## Identifying a crystal with a prescribed minimum direct gap among crystals of three elements

To find a crystal among 10 crystals of three elements whose minimum direct gap equals 2.702 eV within 0.200 eV, we calculated the minimum direct gap candidate by candidate using evGW0@r2SCAN in VASP. The crystal structures used in these calculations had been relaxed beforehand with r2SCAN. For all candidates, the mean atomic mass is available in advance and is summarized below.

| candidate | structure | mean atomic mass (u) |
|---|---|---|
| MgZn3Te4 | P3m1 | 91.36 |
| PbTiO3 | cubic perovskite | 60.61 |
| ZrPbN2 | R-3m | 81.61 |
| La3NbO7 | Cmcm | 56.51 |
| ZrHf3O8 | Amm2 | 62.89 |
| ZnCd3Te4 | P3m1 | 114.13 |
| Zr3HfO8 | R-3m | 48.35 |
| MgCd2Se3 | P3m1 | 81.01 |
| MgGa2Se4 | I-42m | 68.52 |
| HfRuTe | half-Heusler | 135.72 |

For crystals of three elements, a higher mean atomic mass has mostly been found alongside a smaller minimum direct gap in earlier results, which informed the order in which candidates were examined. The initial calculation, for La3NbO7, gives 4.947 eV. This is above the target, so we turned to a crystal with a higher mean atomic mass, namely MgZn3Te4 (91.36 u), which gives 2.707 eV. This crystal is therefore the one sought, and the search ended after two runs.